This section searches 11 crystals of three elements for one with a density of 4.636 g/cm³, to within 0.200 g/cm³. Candidates are calculated one at a time with PBEsol in the unnamed plane-wave code. Each candidate's mean atomic mass is known from the outset and is listed below.

```
candidate	structure	mean atomic mass (u)
AgBF4	Cmcm	32.4
Ge7SnSb4	P2	92.8
Zn2CdSe3	Imm2	80.0
Cr2Pd3Pt5	Pm	139.9
CoHg3O4	Pm	90.6
V2GeC	P6_3/mmc	46.6
BaAl2O4	P6_322	36.5
TaSi4C5	R3m	35.3
AlHO2	Pa-3	15.0
Al3InN4	I4/mmm	31.5
Ag2SiO3	Pmmn	48.6
```

The choice was guided by a trend seen in earlier results for crystals of three elements, namely that a higher mean atomic mass mostly comes with a higher density.

1. As a starting point, V2GeC is calculated, giving a density of 6.716 g/cm³.
2. As this is above the target, the next candidate is Al3InN4, whose mean atomic mass of 31.5 u is lower. Its calculation yields 5.487 g/cm³.
3. The last two results define a straight line that reaches the target at a mean atomic mass of about 21.0 u. Of the candidates not yet calculated, AlHO2 (15.0 u) is closest, and its result is 3.682 g/cm³.

The search therefore ends here. Following the guiding rule and the values computed so far, a mean atomic mass between 15.0 u and 31.5 u would be expected for the crystal sought, although no untried candidate falls between these two values. The nearest result, against a target of 4.636 g/cm³, was 5.487 g/cm³ for Al3InN4.